### A chosen change in volume per atom sought among selenium-doped crystals

Target: a change in volume per atom of 2.402 % within 0.200 %, among 11 selenium-doped crystals. Each candidate is calculated in turn with HISS in the unnamed code.

Below are the distances to the site's neighbours of all candidates, as calculated earlier.

```json
[
  {"candidate": "Cu2ZnSnS4", "crystal structure": "I-42m", "defect": "Se-doped, cell of 32 atoms", "mean distance to neighbours (Å)": 2.6432},
  {"candidate": "TiO2", "crystal structure": "P4_2/mnm", "defect": "Se-doped, cell of 48 atoms", "mean distance to neighbours (Å)": 2.3948},
  {"candidate": "Na3InP2O8", "crystal structure": "C2/m", "defect": "Se-doped, cell of 42 atoms", "mean distance to neighbours (Å)": 2.1608},
  {"candidate": "ZnAl2O4", "crystal structure": "spinel", "defect": "Se-doped, cell of 28 atoms", "mean distance to neighbours (Å)": 2.2970},
  {"candidate": "Ag2HgGeTe3S", "crystal structure": "Cm", "defect": "Se-doped, cell of 32 atoms", "mean distance to neighbours (Å)": 2.5401},
  {"candidate": "Zr5Te4", "crystal structure": "I4/m", "defect": "Se-doped, cell of 27 atoms", "mean distance to neighbours (Å)": 2.8015},
  {"candidate": "SiO2", "crystal structure": "I-42d", "defect": "Se-doped, cell of 24 atoms", "mean distance to neighbours (Å)": 2.2246},
  {"candidate": "CuScO2", "crystal structure": "P6_3/mmc", "defect": "Se-doped, cell of 32 atoms", "mean distance to neighbours (Å)": 2.2575},
  {"candidate": "MgWO4", "crystal structure": "P2/c", "defect": "Se-doped, cell of 24 atoms", "mean distance to neighbours (Å)": 2.2706},
  {"candidate": "GeO2", "crystal structure": "Pbcn", "defect": "Se-doped, cell of 24 atoms", "mean distance to neighbours (Å)": 1.9804},
  {"candidate": "Ba2LaRuO6", "crystal structure": "P-1", "defect": "Se-doped, cell of 40 atoms", "mean distance to neighbours (Å)": 2.3886}
]
```

Earlier results for selenium-doped crystals show that a larger distance to the site's neighbours mostly goes with a smaller change in volume per atom. This guides the choice of candidates.

Starting with Se-doped ZnAl2O4: change in volume per atom 6.066 %.

The value is above the target, so the next candidate has a larger distance to the site's neighbours. This is Se-doped Cu2ZnSnS4 (2.6432 Å), which gives 2.358 %.

Close enough to 2.402 %, so this is the crystal sought.